### Selecting from films with (100) faces by ionisation energy

There are 11 films with (100) faces to choose from. The aim is an ionisation energy of 5.053 eV, within 0.060 eV. Candidates are calculated one after the other with PBEsol in Quantum ESPRESSO 7.5.

The table below gives the band gap of each candidate, taken from earlier calculations.

| candidate | crystal structure | film | band gap (eV) |
|---|---|---|---|
| HfNbNO3(100) | P2_1 | 9.9 Å | 2.53 |
| Al3In2As5(100) | I-4m2 | 8.3 Å | 0.95 |
| ZrHfSe4(100) | I-4m2 | 10.5 Å | 0.48 |
| PbCl2(100) | Pnma | 11.3 Å | 2.87 |
| HfO2(100) | P4_2/nmc | 16.0 Å | 3.74 |
| MgZn2O3(100) | C2 | 4.8 Å | 1.91 |
| MgSiO3(100) | C2/m | 5.2 Å | 2.96 |
| Ga2AsP(100) | P-4m2 | 13.7 Å | 0.70 |
| Zn2TeSe(100) | Pmn2_1 | 6.2 Å | 2.16 |
| MgSiN2(100) | Pna2_1 | 7.9 Å | 2.22 |
| Li2VAlO4(100) | Pmmn | 6.1 Å | 0.21 |

The choice is guided by a trend. For films with (100) faces, those with a larger band gap mostly show a higher ionisation energy. A first calculation, for HfNbNO3(100), gives an ionisation energy of 7.031 eV. This is too high. The next candidate should have a smaller band gap. We take Ga2AsP(100), with a band gap of 0.70 eV. It gives 5.032 eV. This crystal meets the requirement, and the search ends.